Search over strain along [1-100] under uniaxial stress for a wanted density of MoTeS (R3m)

At which strain along [1-100] under uniaxial stress does the density of MoTeS (R3m) come to 6.38 g/cm³, within 0.01 g/cm³? Calculations with rVV10, run in the unnamed code, are used to settle this. No runs can be made between the listed settings, which are -1, 0, +1 and +2 %.

The search begins at 0 %, where the calculation gives 6.44 g/cm³. The latest result is too high. The next setting is taken from the side indicated by the fact that stretching a crystal usually lowers its density, so the search proceeds to +1 %, where the value is 6.41 g/cm³. A linear estimate based on the last two runs gives about +2.0 %, and the run at the nearest available setting, +2 %, results in 6.38 g/cm³. The value is close enough to the target, and the workflow ends the search at this point.